Problem: at which strain along [0001] under uniaxial stress does the uniaxial stress of GaIn3Se4 (P3m1) reach 0.17 GPa, to within 0.03 GPa? We answer this with LDA calculations in CP2K 2026.2. Keep in mind that calculations are available only at -1, -0.5, +0.5 and +1 %, so the answer has to be one of these settings.

We start at +1 % and obtain 0.30 GPa. So far the result is too high. Recall that more stretching needs more tensile stress. Following that, we try +0.5 % next and obtain 0.16 GPa. That is within the tolerance, which ends the search after two runs. The exact target of 0.17 GPa would lie at about +0.536 %, according to an interpolation between the runs.